For AlGa3O6 (R3), the band gap depends on the share of Ga replaced by In. We look for the setting that gives 5.83 eV, within 0.09 eV, using PBE0@PBE in GPAW. Before these calculations, each structure had been relaxed with PBEsol. The choice is restricted. Runs are possible at 0, 33.3, 66.7 and 100 %, and not at values in between.

We start at 66.7 %. The result is 4.50 eV. Too low. Since one run gives no direction, the next run is at 100 %, and it yields 4.04 eV. That step took us away from the target. We turn around and try 33.3 %, obtaining 5.09 eV. The change helped, yet the target is still ahead. The next run, at 0 %, yields 5.83 eV. That value is near enough to the target, so we stop after four runs.